We search 12 crystals that contain zinc for one whose Young's modulus equals 115.96 GPa within 7.00 GPa. Each candidate requires a calculation with SevenNet-0, carried out in SevenNet. The formation energy of each candidate is known from earlier calculations and is listed in the following table.

```
candidate	structure	formation energy (eV/atom)
Mg2ZnCd3Se6	P2/m	-0.6929
MgZn6CdO8	Pm	-1.5523
ZnCdGeO4	Imma	-1.3689
ZnGa2O4	spinel	-1.8072
Ba4ZnCdSn2	R-3m	-0.5232
MgZn4O5	Cm	-1.7035
Zn2TeSe	Pmn2_1	-0.5865
Zn4Cd3O7	Imm2	-1.2639
Zn2Hg2Te3Se	Pmm2	-0.3527
Mg3Zn2O5	C2/m	-2.1811
Zn2Al3InO8	R-3m	-2.3287
MgZr4ZnO10	Amm2	-3.0065
```

Since earlier results for crystals that contain zinc show that a higher formation energy mostly comes with a lower Young's modulus, the candidates are chosen with this in mind.

The first candidate is Zn2TeSe, and its Young's modulus comes out as 43.80 GPa. The result falls short of the target. The next candidate therefore has a lower formation energy: MgZn6CdO8 (-1.5523 eV/atom), which gives 98.62 GPa. From the last two results, a linear estimate places the target near a formation energy of -1.8578 eV/atom. ZnGa2O4, with -1.8072 eV/atom, is the nearest candidate left and gives 168.95 GPa. The last two results indicate, by a linear estimate, a formation energy of roughly -1.6151 eV/atom. Among those left, MgZn4O5 with -1.7035 eV/atom is nearest, and its result is 105.77 GPa. In total, four runs were carried out. Their results, like the rule used to choose candidates, indicate that the wanted crystal should have a formation energy between -1.8072 eV/atom and -1.7035 eV/atom. Since no untried candidate lies within these bounds, the search stops at this point. The nearest value obtained was 105.77 GPa, for MgZn4O5.